The task: find one of 11 crystals that contain silicon whose minimum direct gap is 3.920 eV, within 0.200 eV. We calculate candidates one by one with r2SCAN in VASP. Before these calculations we relax all structures with PBEsol.

The table gives the known mean atomic mass of each candidate.

```json
[
  {"candidate": "Na2ZnSiO4 (C222_1)", "mean atomic mass (u)": 25},
  {"candidate": "Al2SiGeO7 (Cm)", "mean atomic mass (u)": 24},
  {"candidate": "SnSiO4 (I-4m2)", "mean atomic mass (u)": 35},
  {"candidate": "SiGe7 (P-43m)", "mean atomic mass (u)": 67},
  {"candidate": "Si3Pb3N8 (P-6)", "mean atomic mass (u)": 58},
  {"candidate": "Si2Sb2O (Cmc2_1)", "mean atomic mass (u)": 63},
  {"candidate": "Si7Ge (P-43m)", "mean atomic mass (u)": 34},
  {"candidate": "SiO2 (P4_12_12)", "mean atomic mass (u)": 20},
  {"candidate": "TiSi2O6 (I4/mmm)", "mean atomic mass (u)": 22},
  {"candidate": "TiSiPb2O6 (Fm-3m)", "mean atomic mass (u)": 59},
  {"candidate": "Si4SnC5 (I-4)", "mean atomic mass (u)": 29}
]
```

The choice follows a trend from earlier results for crystals that contain silicon: a higher mean atomic mass mostly comes with a smaller minimum direct gap.

Candidate one is Si4SnC5. The calculation gives 2.495 eV. Below the target. Next comes SiO2, with a lower mean atomic mass of 20 u. It gives 6.214 eV. Fit a straight line to the last two results. The target sits at a mean atomic mass of about 26 u. Na2ZnSiO4, with 25 u, is the best match left and yields 3.974 eV. This is the crystal we are looking for, so the search ends.